### Crystals that contain phosphorus: looking for a chosen minimum direct gap

Using TASK in GPAW, we go through 11 crystals that contain phosphorus one by one, looking for a minimum direct gap of 1.293 eV within 0.070 eV. All calculations start from structures relaxed with r2SCAN.

We already have the mean atomic mass for all candidates, as listed below.

```
candidate	mean atomic mass (u)
NaLi2LaP2 (P-3m1)	39.62
Ga4SbP3 (Amm2)	61.70
MgSiP2 (I-42d)	28.58
SrAl2P2 (P6_3/mmc)	40.71
Zn2Ge2SbAsP2 (P1)	66.83
AlP (zinc blende)	28.98
In4SbP3 (P-43m)	84.25
B2AsP (P-4m2)	31.88
AlIn2AsP2 (P3m1)	65.58
Rb2Mg2SbP (P4mm)	62.05
CdP2 (P2_1/c)	58.12
```

Past results for crystals that contain phosphorus point the way: a higher mean atomic mass has mostly come with a smaller minimum direct gap, and the choice follows from that. The first candidate is Rb2Mg2SbP, and its minimum direct gap comes out as 2.836 eV. The value lies above the target, and In4SbP3, whose mean atomic mass of 84.25 u is higher, is tried next. The result is 0.944 eV. Below the target. Zn2Ge2SbAsP2 has a lower mean atomic mass, 66.83 u, and gives 1.283 eV. With that, the crystal we were after is found, after three runs.